At which pressure does the lattice parameter a of BaSrCd4As4 (P-3m1) come to 4.480 Å, within 0.002 Å? This is determined with PET-OMat-S+D3(BJ) in UPET. The accessible settings are limited to 0, 0.5, 1 and 2 GPa.

The first run, at 0 GPa, gives 4.492 Å. As pressure usually shortens the lattice parameters and the result so far is too high, the search moves to 1 GPa, giving 4.466 Å. A straight line through the last two runs reaches the target at about 0.46 GPa. The nearest available setting, 0.5 GPa, gives 4.479 Å. This meets the target within tolerance, which ends the search.

The runs described above are summarized in the following table, in order of execution.

```
pressure (GPa)  a (Å)
0               4.492
1               4.466
0.5             4.479
```